Among 15 crystals of three elements, one with a band gap of 1.759 eV within 0.200 eV is sought. WC calculations in FLEUR MaX-R8.1, one candidate at a time. The structures used had been relaxed with PBEsol.

Already known mean atomic mass per candidate:

```
candidate	structure	mean atomic mass (u)
TaRuO4	Cmmm	58
W2SiC	P-6m2	102
HfTaC2	P4/nmm	96
FeCo2Pd	P4/mmm	70
NiRuSi	half-Heusler	63
Cs3KF4	Pm-3m	64
NiRhRu	I4mm	88
ScAlO3	Pnma	24
AlBP2	R3m	25
Cs2PdBr6	Fm-3m	95
RbNaF2	P4/mmm	37
YAlO3	R-3	33
GeSiC2	P-4m2	31
Fe2NiPd	P4/mmm	69
MgPbO2	P4/nmm	66
```

The search is guided by earlier results for crystals of three elements: where the mean atomic mass is higher, the band gap is mostly smaller.

1. Starting with W2SiC: band gap 0.000 eV.
2. Below the target, so a lower mean atomic mass is tried next. NiRhRu, at 88 u, gives 0.000 eV.
3. Since the result falls short, the next pick has a lower mean atomic mass: MgPbO2 at 66 u, yielding 1.798 eV.

This crystal is the one looked for, and the search ends here.